The question here is which of 11 crystals that contain zirconium has a formation energy of -2.7776 eV/atom, within 0.1000 eV/atom. The formation energy is calculated for one candidate at a time with PBE in GPAW 26.7.0.

The following table gives the volume per atom of the candidates, taken from calculations made earlier.

| candidate | structure | volume per atom (Å³) |
|---|---|---|
| ZrAl2Cu | P4/nmm | 16.8 |
| Zr4GaIn | P-6m2 | 21.2 |
| Zr2SiGeO8 | I-4 | 10.4 |
| CeZr3 | Cu3Au type | 24.3 |
| ZrHf3CN3 | I4mm | 12.1 |
| Ba2ZrPbO6 | P4/mmm | 15.6 |
| CaZrAl2O6 | R32 | 10.2 |
| ZrSnSe4 | P-4m2 | 25.7 |
| CaZrPd6Si4 | P6/mmm | 16.8 |
| Zr4HfN5 | I4/m | 12.0 |
| Zr2Ge3Pb4C3 | P3m1 | 23.1 |

In earlier results for crystals that contain zirconium, crystals whose volume per atom is larger mostly have a formation energy that is higher, which serves as a guide for the selection.

For ZrAl2Cu, the first crystal calculated, the formation energy is -0.3348 eV/atom. With the last result too high, CaZrAl2O6 is chosen next for its smaller volume per atom of 10.2 Å³. Its calculation gives -3.0125 eV/atom. Following a straight line through the previous two results, the target should lie at a volume per atom near 10.8 Å³. Of the crystals not yet calculated, Zr2SiGeO8 (10.4 Å³) is closest, giving -2.7666 eV/atom. The result matches the target of -2.7776 eV/atom within the tolerance, so the search stops with this crystal.